The task is to find the biaxial strain in the (0001) plane at which the volume per atom of NaBiS2 (R-3m) reaches 23.98 Å³, within 0.05 Å³. This is answered by calculations with PET-MAD-S 1.6 in UPET. Calculations can be carried out only at the following settings: -1.6, -0.8, 0, +0.8 and +1.6 %.

The search begins at -0.8 %, where the result is 23.75 Å³. It is known that stretching a crystal usually gives it more volume. As the value so far is too low, the next setting lies on the side this indicates, and the run at +0.8 % gives 24.20 Å³.

Drawing a straight line through the last two points puts the target near +0.02 %. The next run is therefore made at 0 %, the nearest available setting, and gives 23.98 Å³. This is within the tolerance, and the search ends here.